### Matching a wanted maximum zone-centre phonon frequency without LO shift within crystals that contain chlorine

To find which of 13 crystals that contain chlorine reaches a maximum zone-centre phonon frequency without LO shift of 185.0 cm⁻¹ within 20.0 cm⁻¹, the candidates are calculated in turn with PBEsol in Quantum ESPRESSO.

The table below lists the mean nearest-neighbour distance of each candidate, taken from earlier calculations.

```
candidate    structure  mean nearest-neighbour distance (Å)
Sr3SbCl3         Pm-3m                                3.104
RbCl         rock salt                                3.267
Na2HCl            R-3m                                2.591
SrClF           P4/nmm                                2.666
CuCl         rock salt                                2.497
Li4PCl            R-3m                                2.433
Cu3TeS3Cl          R3m                                2.289
Rb2SnBr4Cl2     I4/mmm                                2.802
PbBiClO2          Cmcm                                2.476
RbCl         CsCl type                                3.362
Li6NCl3          P-3m1                                2.249
Li4NCl            R-3m                                2.067
K2TiCl6          Fm-3m                                2.577
```

Among crystals that contain chlorine, a larger mean nearest-neighbour distance has mostly gone with a lower maximum zone-centre phonon frequency without LO shift in earlier results. This trend guides the choice of candidates.

The search begins with SrClF, which gives 309.4 cm⁻¹. To bring the value down, the next candidate should have a larger mean nearest-neighbour distance. The choice is Sr3SbCl3, at 3.104 Å, which gives 185.4 cm⁻¹. This crystal is the one that was looked for, so the search ends here.